## Screening crystals that contain bismuth for a target effective electron mass

Task: find which of 11 crystals that contain bismuth has an effective electron mass of 0.56 mₑ, within 0.03 mₑ. The effective electron mass is calculated for one candidate at a time, with LDA in SIESTA. Structures were not relaxed in these runs. They had been relaxed earlier with PBEsol.

Minimum direct gap for each candidate, known from earlier calculations:

\begin{tabular}{lrr}
\hline
candidate & structure & minimum direct gap (eV) \\
\hline
ZnSnBi2O6 & R3 & 3.20 \\
Li2BiSbO6 & R3 & 1.74 \\
Mn2CuBiSe4 & Cm & 0.69 \\
Li2NbBiO6 & R3 & 1.56 \\
AlBi3O6 & R3 & 2.35 \\
Sr2NbBiO6 & I4/m & 2.13 \\
Ba4NaBi3O & I4/mcm & 0.65 \\
InBiC3N6 & R3c & 2.61 \\
Ca2MgBi2H4O10 & P-1 & 1.42 \\
TaPb2BiO6 & Amm2 & 1.83 \\
AuBiO3 & Ama2 & 1.06 \\
\hline
\end{tabular}

In earlier results for crystals that contain bismuth, minimum direct gap and effective electron mass mostly rise together. A larger minimum direct gap points to a larger effective electron mass. The next candidate is picked on that basis.

Start: ZnSnBi2O6, with an effective electron mass of 1.05 mₑ. Above target. Next candidate: Sr2NbBiO6, whose minimum direct gap is smaller at 2.13 eV. Result: 0.55 mₑ. This is the crystal that was looked for. The search ends after two runs.